This section describes a search among 11 crystals that contain sulfur for a volume per atom of 20.74 Å³, allowing 0.60 Å³. Candidates are calculated one at a time with PBE in the unnamed plane-wave code.

For every candidate we already know the mean atomic mass, as given in the following table.

| candidate | structure | mean atomic mass (u) |
|---|---|---|
| ScSbS3 | P-6m2 | 53 |
| Mg3NiS4 | I4/mmm | 32 |
| La2AgS4 | F-43m | 73 |
| CdAu2S2 | P4/mmm | 114 |
| GaBi2Sb3S | R3m | 126 |
| Pd2PtS6 | P-31m | 67 |
| Zr3S2 | Immm | 68 |
| BaZrS3 | Pnma | 65 |
| PtS2 | P4_2/mmc | 86 |
| Sc2S | R-3m | 41 |
| MoS | P2_13 | 64 |

To guide the choice, we rely on earlier results for crystals that contain sulfur: in these, a higher mean atomic mass is mostly found together with a larger volume per atom.

Our first calculation is for PtS2, and the result is 22.58 Å³.

We are above the target, so a crystal with a lower mean atomic mass comes next. For La2AgS4, with 73 u, the value is 32.08 Å³.

With La2AgS4 the value moves away from the target, which shows that the mean atomic mass is not the only factor. We carry on with the search. We are above the target, so a crystal with a lower mean atomic mass comes next. For Mg3NiS4, with 32 u, the value is 16.70 Å³.

A linear estimate based on the last two points places the target at a mean atomic mass of roughly 43 u. We therefore calculate Sc2S, whose mean atomic mass of 41 u is closest, and obtain 20.65 Å³.

This crystal therefore meets the target of 20.74 Å³ within the tolerance, and the search ends after four runs.